Calculations with AM05 in SIESTA 5.4.2 determine the density of 13 crystals that contain zirconium, one at a time, until one comes to 8.3 g/cm³, within 0.2 g/cm³. The table lists the known mean atomic mass of every candidate.

| candidate | structure | mean atomic mass (u) |
|---|---|---|
| KCaZrTaO6 | F-43m | 44.7 |
| Zr3HfS8 | P1 | 59.1 |
| ZrHfSiGeO8 | Pmmm | 41.5 |
| ZrHfTi2N4 | P2/m | 52.7 |
| Zr2SiGeO8 | I-4 | 34.3 |
| ZrHfSiC | P4/mmm | 77.5 |
| ZrC | P6_3mc | 51.6 |
| ZrHf2SiO8 | Pmmm | 50.4 |
| ZrV9 | P-6m2 | 55.0 |
| ZrGe2SnO6 | P4/mmm | 45.1 |
| ZrHf2TiO8 | Amm2 | 52.0 |
| ZrAlAu | Imma | 105.1 |
| ZrHf3N2 | Amm2 | 109.1 |

Earlier results for crystals that contain zirconium show that those with a higher mean atomic mass mostly have a higher density. This trend guided the choice of candidates.

The first candidate is ZrHfSiGeO8, with a density of 6.3 g/cm³. The target lies above this value, so Zr3HfS8, at a higher mean atomic mass of 59.1 u, is calculated next: 5.0 g/cm³. Contrary to the rule, Zr3HfS8 leads away from the target. The mean atomic mass alone does not decide the outcome, and the search continues. Since the value is below the target, ZrAlAu is chosen for its higher mean atomic mass of 105.1 u. Its result is 9.8 g/cm³. The result exceeds the target. ZrHfSiC, whose mean atomic mass is lower at 77.5 u, follows and gives 8.2 g/cm³. The search ends with this crystal, which meets the target of 8.3 g/cm³ after four runs.